# Looking through films that contain oxygen for a target value of band gap

Goal: among 16 films that contain oxygen, find one with a band gap of 3.223 eV (tolerance 0.200 eV). Each candidate is calculated separately in CP2K 2026.2 at the LDA level. Each candidate already has a calculated mean nearest-neighbour distance. These are:

```
candidate,crystal structure,film,mean nearest-neighbour distance (Å)
SiGeO4(001),P2_1/c,7.0 Å,1.6875
ZrTiO4(001),P2/c,5.2 Å,1.8953
CaSO4(100),Cmcm,10.5 Å,1.6215
Bi2SeO2(101),I4/mmm,3.7 Å,2.2773
Bi2SO2(100),I4/mmm,5.7 Å,2.3623
KScO2(11-20),R-3m,9.6 Å,2.1564
ZnO(110),zinc blende,8.0 Å,1.9013
Mg2ZnGeO4(110),–,"8 Å, Ge at the surface",2.0750
LaAlO3(100),I4/mcm,5.4 Å,1.9260
Mn2As2O7(110),C2/m,10.4 Å,1.7600
Ti2CO(11-20),R-3m,9.0 Å,2.0370
LaYO3(11-20),P3m1,3.8 Å,2.1467
ScAsO4(110),I4_1/amd,7.1 Å,1.7636
BiPO4(100),Cmcm,10.5 Å,1.6769
K3S2Cl3O7(010),–,"8 Å, S at the surface",1.7939
Al2O3(100),C2/m,11.6 Å,1.7719
```

Earlier results for films that contain oxygen show that those with a larger mean nearest-neighbour distance mostly have a smaller band gap. This guides the choice.

First candidate: ZrTiO4(001), with a band gap of 2.927 eV.

The result lies below the target. The next candidate therefore has a smaller mean nearest-neighbour distance: K3S2Cl3O7(010), at 1.7939 Å, which gives 3.342 eV.

This is the crystal that was looked for, so the search stops here.